At which biaxial strain in the (10-10) plane does the minimum optical phonon frequency of Mo2C (CdI2 type) reach 205 cm⁻¹, within 1 cm⁻¹? I answer this with PBEsol calculations in the unnamed plane-wave code. I can only run the calculations at -0.75, 0, +0.75 and +1.5 %, so the answer must be picked from these settings.

Starting at 0 %, I obtain 201 cm⁻¹. The result falls short of the target, and a single run gives no direction. I therefore try +1.5 %, which yields 187 cm⁻¹. A straight line through the last two runs reaches the target at about -0.43 %. The nearest setting available is -0.75 %, and it gives 205 cm⁻¹. This meets the target of 205 cm⁻¹ within the tolerance, and the search stops.

For reference, I collect every run from the steps above in the following table, in the order in which they were made.

```
strain (%)	min. optical phonon at Γ (cm⁻¹)
0	201
1.5	187
-0.75	205
```